Target for this series: a minimum direct gap of 3.537 eV for AlAs (zinc blende), within 0.010 eV, by adjusting the biaxial strain in the (110) plane. Calculations are done with PBE0@PBE in GPAW. The structures used here are those obtained from a relaxation with r2SCAN. The accessible settings are limited to -1.6, -0.8, 0, +0.8 and +1.6 %, and the answer is therefore confined to these values.

The first run, at 0 %, gave 3.459 eV.

The value falls short of the target, and one run alone does not indicate the direction. A second run at +0.8 % gave 3.290 eV.

The direction taken was wrong. The next calculation, at −0.8 % on the other side, gave 3.509 eV.

The change was in the right direction but insufficient, so the setting was moved further, to −1.6 %. It gave 3.536 eV.

The result agrees with the target of 3.537 eV within the tolerance, so no further runs are needed. The search took four runs.